At which pressure does the lattice parameter a of In2Ag (I4/mcm) come to 6.745 Å, within 0.006 Å? This was answered with PBEsol calculations in the unnamed code. Runs were possible only at 0, 1, 2 and 4 GPa.

A first calculation at 0 GPa returned 6.792 Å. The value so far was too high. Since pressure usually shortens the lattice parameters, the next run used 2 GPa, which gave 6.734 Å.

Since the results at 0 GPa and 2 GPa bracketed the target, 1 GPa was tried next and gave 6.762 Å. No available setting satisfied the tolerance. The two neighbouring runs, 1 GPa and 2 GPa, enclosed 6.745 Å between them. The nearer result belonged to 2 GPa (6.734 Å), and linear interpolation indicated about 1.6 GPa.